**Search over pressure for a chosen density of AlGaB2N4 (R3m)**

Using PBEsol in Quantum ESPRESSO, I searched for the pressure at which AlGaB2N4 (R3m) has a density of 4.33 g/cm³, to within 0.01 g/cm³. The available runs cover 0, 3, 6 and 9 GPa and nothing in between.

At 6 GPa the result is 4.43 g/cm³. At this point the value was too high, and it is known that pressure raises the density. Following that, I tried 0 GPa, which gave 4.33 g/cm³. This result meets the target within the tolerance, and two runs were enough.